**Matching a desired formation energy within crystals of space group P1**

From a pool of 12 crystals of space group P1, one candidate at a time is calculated with LDA in SIESTA, with the goal of finding a formation energy of −2.1431 eV/atom to within 0.0800 eV/atom.

Earlier calculations provide the volume per atom for every candidate, as summarised in the following table.

| candidate | volume per atom (Å³) |
|---|---|
| ScAl6GaN8 | 10.77 |
| GaIn5As4N2 | 21.94 |
| YSc2InN4 | 12.11 |
| YSc2GaN4 | 11.53 |
| Mg4SiGe2SnN8 | 11.89 |
| NbWMo2O8 | 11.02 |
| Ga4In4As3P5 | 23.37 |
| Si2Ge3SnN8 | 11.21 |
| TaNbMo2As8 | 17.06 |
| Ga6AsP3N2 | 16.76 |
| AlGa6InO12 | 10.55 |
| Nb2SbAsO8 | 12.36 |

Among crystals of space group P1, previous calculations show that a larger volume per atom generally accompanies a higher formation energy. The selection is informed by this correlation. We begin with Ga4In4As3P5, for which the formation energy is −0.2679 eV/atom. With the value too high, a smaller volume per atom is sought, and Nb2SbAsO8 (12.36 Å³) is selected. It returns −2.3635 eV/atom. As this falls short of the target, a crystal with a larger volume per atom is chosen next: Ga6AsP3N2, with 16.76 Å³, which gives −0.4708 eV/atom. On the basis of the results obtained and the rule guiding the search, the sought crystal is expected to have a volume per atom between 12.36 Å³ and 16.76 Å³. None of the remaining untested candidates falls within this interval, and the search therefore ends without a match after three runs. The closest result was obtained for Nb2SbAsO8, at −2.3635 eV/atom.